# Finding the biaxial strain in the (0001) plane that gives YCo5 (P6/mmm) a chosen volume per atom

Calculations with PBEsol in Quantum ESPRESSO locate the biaxial strain in the (0001) plane at which the volume per atom of YCo5 (P6/mmm) comes to 13.50 Å³, accepting a deviation of 0.02 Å³. We compute this quantity only at 0, +0.75, +1.5 and +2.25 %.

A first calculation at 0 % gives 13.17 Å³.

The value so far is too low. Since stretching a crystal usually gives it more volume, the next run uses +1.5 %, which gives 13.40 Å³.

The straight line through the two most recent points crosses the target at roughly +2.15 %. Running at +2.25 %, as close as the settings allow, gives 13.51 Å³.

With this value inside the tolerance around the target of 13.50 Å³, the search concludes.

The complete set of runs, in the order we ran them, is as follows.

| strain (%) | volume per atom (Å³) |
|---|---|
| 0 | 13.17 |
| 1.5 | 13.40 |
| 2.25 | 13.51 |